This search looks for the biaxial strain in the (0001) plane at which the in-plane stress of MgZn3O4 (P3m1) comes to 1.163 GPa, to within 0.300 GPa. Rigid-ion Morse calculations, run in LAMMPS. We can compute at -1.6, -0.8, +0.8 and +1.6 %, and at no setting in between.

The first calculation, at -0.8 %, returns -1.460 GPa. Current result: too low. Because more stretching needs more tensile stress, +0.8 % is the setting to try next. The run gives 1.262 GPa. This is within tolerance of the target, so the search ends.